Calculations with GFN1-xTB, run in tblite 0.8.0, were used to find the biaxial strain in the (010) plane that brings the strain normal to the plane of Si2GeN4 (Cc) to 0.8 %, allowing a deviation of 0.1 %. For this question the available runs cover -1, -0.5, +0.5 and +1 % only.

At +0.5 %, the starting point, the calculation yields −0.4 %.
The value so far is too low, and since a crystal that is stretched in a plane usually gets thinner across it, the next setting to try is −0.5 %, which gives 0.4 %.
Taking a straight line through the previous two runs, the target falls at about −1.00 %, and the closest setting that can be used, −1 %, produces 0.8 %.
The result lies within the allowed deviation from the target, so the search ends after three runs.